To find a crystal with a shear modulus of 28.73 GPa, within 3.00 GPa, among 13 crystals of space group Imm2, we calculate the shear modulus of the candidates one by one, with PET-OMAD-S in UPET 0.3.1. Earlier calculations give the volume per atom of each candidate, as listed below.

```
candidate   volume per atom (Å³)
TaNbSb2                    20.72
In5Sb3As2                  31.92
NbW2Mo                     16.01
TaNbBiAs                   19.73
In7Sb3As3P                 30.41
Sn2Pb6Se7S                 27.67
Pd3PtSiGe3                 15.13
Al4GaIn2N7                 11.90
W4Si7Ge                    13.57
Cd2HgSe2S                  27.16
Al2InAs3                   24.51
ZnCd4Se2S3                 24.74
B3SbAs2                    14.92
```

Among crystals of space group Imm2, a larger volume per atom has mostly gone with a lower shear modulus in earlier results. We use this to decide which candidate to try.

The search begins with NbW2Mo, whose shear modulus turns out to be 92.42 GPa. Since the value is too high, we pick a candidate with a larger volume per atom. That is ZnCd4Se2S3, at 24.74 Å³, which yields 18.70 GPa. If we draw a straight line through the last two results, the target falls at a volume per atom of roughly 23.55 Å³. The closest candidate left is Al2InAs3, at 24.51 Å³, which yields 30.71 GPa. This is the crystal we were looking for, and the search ends here.